Required biaxial strain in the (11-20) plane for a given band gap of SiC (wurtzite)

For SiC (wurtzite) I looked for the biaxial strain in the (11-20) plane that gives a band gap of 4.016 eV, accepting a deviation of up to 0.008 eV. The calculations were done with r2SCAN0 in VASP. All structures used here had already been relaxed with r2SCAN. For this check, calculations are possible at 0, +0.8, +1.6 and +2.4 % only, and I cannot add intermediate settings.

Starting point: +0.8 %, with a result of 4.071 eV. This is above the target, but one run alone does not show the trend. The second run, at +2.4 %, gives 3.964 eV. A linear estimate from the last two points puts the target near +1.62 %. I ran the closest setting, +1.6 %, and got 4.014 eV. The result is within tolerance of the target, so no further runs are needed. Total: three runs.